Here we want to know what pressure brings the density of NaBiS2 (R-3m) to 5.56 g/cm³, within a tolerance of 0.02 g/cm³. Each step is a calculation with PBEsol using the unnamed code. In this tutorial, the only settings we can run are 0, 1.5, 3 and 4.5 GPa.

As a first run, we take 0 GPa. This gives 5.24 g/cm³. So far the value is too low. Since pressure raises the density, the next setting should lie on the side this points to, so we try 1.5 GPa. It gives 5.41 g/cm³. A straight line through the last two runs reaches the target at about 2.8 GPa. The nearest available setting is 3 GPa, which gives 5.57 g/cm³. That is within the tolerance of the target, so the search is finished.